An electron affinity of 3.198 eV, within 0.090 eV, is the target for a search among 10 films that contain oxygen. Each candidate is calculated in turn with PBE in VASP. The crystal structures had been relaxed beforehand with PBEsol. Listed below is the band gap of every candidate, as known from earlier calculations.

| candidate | crystal structure | film | band gap (eV) |
|---|---|---|---|
| ZrHfO4(010) | Pc | 10.5 Å | 3.97 |
| BeO(110) | P4_2/mnm | 4.9 Å | 5.11 |
| Al2SiGeO7(010) | Cm | 7.8 Å | 2.90 |
| HfTiO4(100) | C2/m | 15.1 Å | 2.20 |
| Mg2CdO3(110) | I4/mmm | 8.9 Å | 1.48 |
| MgGaInO4(11-20) | R3m | 8.4 Å | 1.84 |
| Sc2TeSeO(11-20) | R3m | 3.7 Å | 1.44 |
| AuBiO3(010) | Ama2 | 19.8 Å | 0.72 |
| AlInO3(100) | C2/m | 6.3 Å | 2.65 |
| La3YO6(010) | Cm | 7.7 Å | 2.83 |

Earlier results for films that contain oxygen show that those with a larger band gap mostly have a smaller electron affinity. For films that contain oxygen, this is used to guide the choice. The electron affinity of BeO(110), taken first, comes out as 2.119 eV. With the result too low, ZrHfO4(010) is calculated next, as its band gap of 3.97 eV is smaller. The value obtained is 3.211 eV. The target of 3.198 eV is met, so this is the crystal that was looked for.